The question addressed here is at which share of Si replaced by P the lattice parameter a of Si4Ge7Sn (Cm) comes to 15.026 Å within 0.001 Å. Calculations with PET-OMat-S in UPET provide the answer. Runs can be carried out at 0, 8.33, 12.5 and 25 %, and at no other setting.

The opening run is made at 0 % and gives 15.035 Å. The value from the first run, made at the end of the available range, is too high. The search accordingly moves to the settings that remain on one side, beginning with 8.33 %, which gives 15.028 Å.

A straight line through the last two runs reaches the target at about 10.7 %. The nearest available setting is 12.5 %, which gives 15.026 Å. This value lies within the tolerance of the target, so the search stops here.